Finding the pressure that gives SrTa2Bi2O9 (I4/mmm) the wanted effective hole mass

At which pressure does the effective hole mass of SrTa2Bi2O9 (I4/mmm) come to 1.48 mₑ, within 0.01 mₑ? Calculations with AM05 in SIESTA 5.4.2 answer this. The crystal structures were relaxed beforehand with r2SCAN, a different method from the one used for these values. You may choose from 0, 2, 4 and 6 GPa, and no other settings are possible.

We start at 6 GPa and obtain 1.45 mₑ. Since the starting setting was an extreme one and its result came out too low, the search can only move in one direction. Trying 2 GPa gives 1.52 mₑ. From a linear estimate based on the last two runs, the target lies near 4.3 GPa. The closest setting we can use is 4 GPa, giving 1.48 mₑ. This result lies within the tolerance, and the search ends here.